Search over biaxial strain in the (0001) plane for a set density in Si3Ge3N8 (R3)

This brief seeks the biaxial strain in the (0001) plane that brings the density of Si3Ge3N8 (R3) to 4.79 g/cm³ within 0.01 g/cm³, using LDA in CP2K. No settings other than 0, +0.75, +1.5 and +2.25 % are available for calculation.

The search starts at 0 %, which gives 4.85 g/cm³. Because stretching a crystal usually lowers its density, a value that is too high points towards +1.5 %. That setting yields 4.74 g/cm³. From the last two runs, a linear estimate places the target at roughly +0.82 %. The run at +0.75 %, the nearest setting, yields 4.79 g/cm³. The result is close enough to the target, and no further runs are needed.